## Tuning the lattice parameter a of Co3RuSi8 (Cmmm) by pressure

Goal: a lattice parameter a of 7.53 Å for Co3RuSi8 (Cmmm), within 0.01 Å, by choice of pressure. The runs are done with PBEsol in VASP. Only the settings 0, 4, 8 and 12 GPa are available for runs.

The search begins at 0 GPa, with a result of 7.58 Å. So far the result is too high. We know that pressure usually shortens the lattice parameters. This points to 4 GPa as the next setting, which gives 7.53 Å. This falls within the tolerance. The search is complete after two runs.